## A search among crystals that contain nitrogen for a prescribed effective hole mass

From a pool of 16 crystals that contain nitrogen, one candidate at a time is calculated with PBE in CP2K 2026.2, with the goal of finding an effective hole mass of 0.65 mₑ to within 0.10 mₑ. For each candidate, the band gap is already available from earlier calculations and is reported below.

\begin{tabular}{lr}
\hline
candidate & band gap (eV) \\
\hline
YScInN3 (I4mm) & 0.66 \\
ScGa3In4N8 (Pm) & 0.44 \\
Zr3Si3N8 (P-6) & 2.02 \\
AlGa2In3N6 (P1) & 0.78 \\
YSc2GaN4 (I4/mmm) & 0.54 \\
BN (zinc blende) & 4.52 \\
ScGaAsN (P3m1) & 0.57 \\
Sc3AlGaN5 (Imm2) & 0.87 \\
HfGaN2F (P-6m2) & 1.58 \\
AlB3P2N2 (P3m1) & 0.82 \\
YScAl8In2N12 (Cm) & 2.53 \\
TiCdSbN (P3m1) & 0.44 \\
ZnAl2SnN4 (Pm) & 0.84 \\
Si2Ge3PbN8 (Pm) & 1.35 \\
Al3Ga3In2N8 (Pm) & 1.04 \\
YSc2AlN4 (Cccm) & 0.45 \\
\hline
\end{tabular}

In the case of crystals that contain nitrogen, earlier work shows that a larger band gap is largely associated with a larger effective hole mass, and the search is steered accordingly.

The first candidate, Zr3Si3N8, gives an effective hole mass of 3.75 mₑ. As this exceeds the target, a crystal with a smaller band gap is chosen next: ScGa3In4N8, with 0.44 eV, which gives 0.26 mₑ. A linear estimate from the last two results suggests that the target corresponds to a band gap near 0.62 eV. The nearest remaining candidate is YScInN3, with 0.66 eV, which yields 0.37 mₑ. Since the result lies below the target, the next candidate should have a larger band gap. The choice is Sc3AlGaN5 (0.87 eV), giving 0.44 mₑ. With the value too low, a larger band gap is sought, and Al3Ga3In2N8 (1.04 eV) is selected. It returns 0.58 mₑ. With 0.58 mₑ, Al3Ga3In2N8 satisfies the target of 0.65 mₑ after five runs.